The question in this part is which of 12 films with (11-20) faces that contain germanium has an ionisation energy of 5.145 eV, within 0.030 eV, where the ionisation energy is calculated for one candidate at a time with r2SCAN in GPAW 26.7.0. The geometries were not relaxed as part of these calculations, but had been relaxed beforehand with PBEsol. The band gap of each candidate is already known from earlier calculations and is listed in the table below.

| candidate | crystal structure | film | band gap (eV) |
|---|---|---|---|
| SnGeSiC(11-20) | P3m1 | 7.4 Å | 0.5 |
| Si2GeC(11-20) | P3m1 | 6.8 Å | 0.2 |
| SiGe2Sn(11-20) | R3m | 4.1 Å, H-capped | 2.2 |
| SiGe3(11-20) | P3m1 | 11.8 Å, H-capped | 1.2 |
| GeTe(11-20) | – | 10 Å, Ge at the surface | 0.7 |
| Si2Ge5C(11-20) | P3m1 | 7.5 Å | 0.6 |
| SiGeSn2(11-20) | R3m | 8.6 Å, H-capped | 1.3 |
| Ge3Pb2Te5(11-20) | – | 10 Å, Pb at the surface | 0.3 |
| SiGe2C(11-20) | P3m1 | 7.1 Å | 0.3 |
| SiGe(11-20) | wurtzite | 5.8 Å, H-capped | 2.5 |
| Ge(11-20) | P6_3/mmc | 6.0 Å, H-capped | 2.2 |
| BeGeAs2(11-20) | R3m | 7.6 Å | 0.4 |

Previous results for films with (11-20) faces that contain germanium reveal a tendency for a larger band gap to accompany a higher ionisation energy, and the candidates were chosen with this in mind. The first calculation was done for Si2Ge5C(11-20), and the result is 5.096 eV. Since the result is too low, I chose a crystal with a larger band gap next, namely GeTe(11-20) (0.7 eV), and it gives 4.862 eV. Contrary to the rule of thumb, the result for GeTe(11-20) went away from the target, showing that the band gap is not all that counts, and so the search carries on. Because the last result is too low, SiGeSn2(11-20) was taken next, as its band gap of 1.3 eV is larger, and the calculation gives 4.705 eV. This does not fit the rule of thumb, since the result for SiGeSn2(11-20) is further from the target, which means that more than the band gap is involved, and the search continues. Because the last result is too low, SiGe2Sn(11-20) was taken next, as its band gap of 2.2 eV is larger, and the calculation gives 5.120 eV. As this falls within the allowed deviation from 5.145 eV, this crystal is the one that was sought, and the search stopped here.